We have 11 crystals that contain sulfur and want the one whose band gap is 1.404 eV, within 0.080 eV. Each candidate gets its own revTPSS calculation in VASP, one after another.

From earlier calculations we already know the formation energy of each candidate, which is listed here:

```
candidate     structure  formation energy (eV/atom)
Na3NbS4           I-43m                     -1.1166
MnCoS      half-Heusler                     -0.0330
Cd3TeSeS           Imm2                     -0.4697
PtGeTeS             R3m                     -0.0316
WSO6               P4mm                     -1.1523
Sn4Se3S          P4/mmm                     -0.4818
In2CdS4          spinel                     -0.6155
CdS            wurtzite                     -0.5687
Sc2CdS4          spinel                     -1.6115
Ni2SeS             P3m1                     -0.0950
Ga2TeS2          I4_1md                     -0.5795
```

What guides the choice is a trend in earlier results for crystals that contain sulfur: where the formation energy is higher, the band gap is mostly smaller. Our first pick is Ni2SeS. It comes out at 0.000 eV. We're below the target, so we pick Na3NbS4, whose formation energy of -1.1166 eV/atom is lower. That gives 1.906 eV. We're above the target, so we pick In2CdS4, whose formation energy of -0.6155 eV/atom is higher. That gives 1.358 eV. So this is the crystal we were looking for.